For AlSb (zinc blende), the share of Sb replaced by P is varied until the calculated Debye temperature equals 316.30 K within 10.00 K. All runs use PBEsol in VASP. Calculations are available only at the settings 0, 25, 50, 75 and 100 %.

The first run, at 75 %, gives 430.71 K. The value is above the target, and one result alone does not indicate the direction to go. A second run at 50 % gives 364.37 K.

A linear estimate from the last two results places the target near 32 %. The closest setting that can be used is 25 %, and it yields 316.82 K. That result is within the tolerance, and the search is complete after three runs.

All of the runs described so far are collected in the following table in the order in which they were made.

| share replaced (%) | elastic Debye temperature (K) |
|---|---|
| 75 | 430.71 |
| 50 | 364.37 |
| 25 | 316.82 |